Locating, among zinc-doped crystals that contain ruthenium, a crystal of given change in volume per atom

Which of 8 zinc-doped crystals that contain ruthenium reaches a change in volume per atom of 0.093 %, within 0.020 %? To answer this, I computed the change in volume per atom of one candidate at a time with r2SCAN in the unnamed code.

From earlier calculations, I compiled the distance to the site's neighbours of all candidates, as listed below.

| candidate | crystal structure | defect | mean distance to neighbours (Å) |
|---|---|---|---|
| Al3Rh2Ru | P4/mmm | Zn-doped, cell of 24 atoms | 2.59 |
| Ru | hcp | Zn-doped, cell of 36 atoms | 2.70 |
| Al12CuRu | Amm2 | Zn-doped, cell of 56 atoms | 2.83 |
| Mg2Ga3Ru | R-3m | Zn-doped, cell of 24 atoms | 2.80 |
| Al2CoRu | Heusler | Zn-doped, cell of 32 atoms | 2.59 |
| Al5Cu3Ru2 | P4/mmm | Zn-doped, cell of 40 atoms | 2.76 |
| TiNbAl2Ru4 | R-3m | Zn-doped, cell of 32 atoms | 2.66 |
| NiIr2RuSi8 | Cmmm | Zn-doped, cell of 24 atoms | 2.51 |

Among zinc-doped crystals that contain ruthenium, a larger distance to the site's neighbours has in earlier calculations mostly gone together with a smaller change in volume per atom, and I relied on this to choose the next candidate.

My first calculation was for Zn-doped NiIr2RuSi8, giving 0.756 %.

That is too high. Moving to a larger distance to the site's neighbours, I calculated Zn-doped Al5Cu3Ru2, whose distance to the site's neighbours is 2.76 Å, and found 0.108 %.

This crystal is therefore the one I was looking for.